# Candidates from crystals of space group R-3m with a target electronic permittivity

One candidate at a time, the electronic permittivity of 9 crystals of space group R-3m is calculated with PBEsol in VASP 6.6.1 until one comes to 4.09, within 0.09. From earlier calculations, the minimum direct gap values are as follows.

\begin{tabular}{lr}
\hline
candidate & minimum direct gap (eV) \\
\hline
KCu3O2 & 1.5 \\
Al3GaH12 & 3.1 \\
LaOF & 4.2 \\
CaGeN2 & 1.7 \\
Ca2NCl & 2.2 \\
YOF & 4.9 \\
ScOF & 4.5 \\
ZrSi5N8 & 1.5 \\
B6O & 1.8 \\
\hline
\end{tabular}

In earlier results for crystals of space group R-3m, the electronic permittivity is mostly lower when the minimum direct gap is larger. This is used to choose the next candidate. First calculated: YOF, at 3.48. The result falls short of the target. Next is a crystal with a smaller minimum direct gap, ScOF (4.5 eV), which gives 3.98. Linear estimate: minimum direct gap about 4.4 eV. Nearest remaining candidate: LaOF, at 4.2 eV. Result: 3.67. The result for LaOF lies further from the target, although the minimum direct gap suggested otherwise. The search continues with this in mind. To bring the value up, Al3GaH12 is taken next, with a smaller minimum direct gap of 3.1 eV. It gives 4.11. The target value 4.09 is met by this crystal, and the search stops.